For WMo (R3) I look for the biaxial strain in the (10-10) plane that brings the volume per atom to 16.136 Å³, give or take 0.030 Å³, using EAM in LAMMPS. My calculations are restricted to -3.6, -2.4, -1.2 and 0 %, so the answer has to come from those runs.

I start at -1.2 %, which gives 16.342 Å³. Stretching a crystal usually gives it more volume. With the current value too high, that points me to -2.4 %, and the run there gives 16.129 Å³. This is close enough to 16.136 Å³, and the search ends.